### Identifying a crystal of suitable band gap among crystals that contain magnesium

Among 13 crystals that contain magnesium, the aim is to find one whose band gap equals 3.83 eV to within 0.09 eV. Candidates are calculated one after another with optB88-vdW in SIESTA 5.4.2. All calculations start from structures relaxed beforehand with PBEsol. The table below lists each candidate together with its mean atomic mass, which is known beforehand.

```
candidate	mean atomic mass (u)
MgZnPI (P3m1)	61.9
Mg5Hg2O7 (R-3m)	45.3
Ba4Mg2In2Si3Ge (Fmm2)	82.0
MgZn2SeS2 (P3m1)	49.7
MgMn2Ni4Si (R-3m)	49.6
MgCr2O4 (I4_1/amd)	27.5
MgCu2 (cubic Laves)	50.5
MgZrInRu (P4mm)	82.9
MgGa3InCdO8 (R3m)	42.0
MgZnSi2O6 (Cm)	24.2
Mg2AlIn3O8 (R-3m)	39.1
Mg3TeSeS (P3m1)	51.9
MgZnHg3Te5 (Imm2)	132.9
```

Within crystals that contain magnesium, earlier results link a higher mean atomic mass to a smaller value of band gap in most cases. The candidates are chosen accordingly.

Starting with MgZn2SeS2, the band gap is found to be 2.02 eV.

This result is too low, so the next candidate has a lower mean atomic mass: MgCr2O4, with 27.5 u. It gives 1.57 eV.

The result for MgCr2O4 moved away from the target, against the rule of thumb, so the mean atomic mass does not account for everything. The search continues. To raise the value, the next candidate is MgZnSi2O6, with a lower mean atomic mass of 24.2 u. Its result is 3.77 eV.

This crystal fulfils the condition, which concludes the search.